Adjustment of strain along [001] under uniaxial stress to obtain a given band gap in Si2GeSnO8 (Pm)

The search described here concerns the strain along [001] under uniaxial stress at which the band gap of Si2GeSnO8 (Pm) attains 3.13 eV, allowing a deviation of 0.01 eV. It relies on calculations with r2SCAN, run in GPAW 26.7.0. Only the settings 0, +0.8, +1.6 and +2.4 % are accessible to calculation.

An initial calculation at +2.4 % yields 3.07 eV.

A result below the target at the outermost setting leaves only one direction open for the search. The calculation proceeds to +0.8 %, which gives 3.13 eV. The value falls within the accepted tolerance, which brings the search to an end after two runs.